Finding the share of Cd replaced by Hg that gives CdTe (zinc blende) the wanted transverse speed of sound

At which share of Cd replaced by Hg does the transverse speed of sound of CdTe (zinc blende) reach 1.575 km/s, within 0.030 km/s? I ran Stillinger-Weber calculations in LAMMPS to find out. For this check, the available settings are 0, 25, 50, 75 and 100 %, so the answer has to come from one of those.

Starting point 75 %, result 1.445 km/s. The value is below the target, but one run says nothing about the slope. A second run at 100 % gives 1.336 km/s. The last two runs, joined by a straight line, hit the target at roughly 45 %. 50 % is the nearest setting I can use, and it gives 1.565 km/s. That meets the target of 1.575 km/s within the tolerance. The search is finished.

For reference, these are all the runs from this search, in the order they were carried out.

```
share replaced (%)	transverse speed of sound (km/s)
75	1.445
100	1.336
50	1.565
```